**A wanted band gap for WS2 (single layer), reached by changing the biaxial strain in its plane**

The band gap of WS2 (single layer) should reach 2.133 eV within 0.030 eV. The biaxial strain in its plane is varied to find the point. Method: HSE06@PBE, program: GPAW. Structures come from an earlier relaxation with r2SCAN. Calculations can be done for -0.8, 0, +0.8 and +1.6 % and for no other settings.

First setting 0 %. The value comes out as 2.318 eV. Above target. With one point the trend is unknown, so -0.8 % is tried next. Result: 2.447 eV. Drawing a straight line through the two latest runs points to about +1.15 %. So the next run is at +0.8 %, which gives 2.138 eV. This lies within the tolerance. The search ends.

The runs described so far are collected in the table below, first to last.

```
strain (%)	band gap (eV)
0	2.318
-0.8	2.447
0.8	2.138
```